This part asks at which biaxial strain in the (001) plane the in-plane stress of Ga2AsP (P-4m2) comes to -1.42 GPa, with a tolerance of 0.30 GPa. To answer this, calculations were run with r2SCAN+rVV10 in VASP. Calculations can only be carried out at the following settings: -2, -1, +1 and +2 %.

Starting at +2 %, the calculated value is 2.74 GPa. At this stage the value is too high. Since more stretching needs more tensile stress, the search moved to -1 %, and the calculation there gave -1.45 GPa. With this value inside the tolerance, the search is finished. If the runs are interpolated, the setting for exactly -1.42 GPa comes out as about -0.98 %.